Band gap of TiPbBi2O6 (R3) versus biaxial strain in the (0001) plane: search for a target value

The aim is to find the biaxial strain in the (0001) plane at which the band gap of TiPbBi2O6 (R3) reaches 1.90 eV, within 0.01 eV. Calculations with PBEsol in ABINIT 10.8.3 are used. Calculations are available only at -1, 0, +1 and +2 %.

We start at 0 % and obtain 2.05 eV. The result exceeds the target, but one run cannot show the direction. A second run, at +2 %, yields 1.91 eV. This is within tolerance of the target, 1.90 eV, and the search ends after two runs.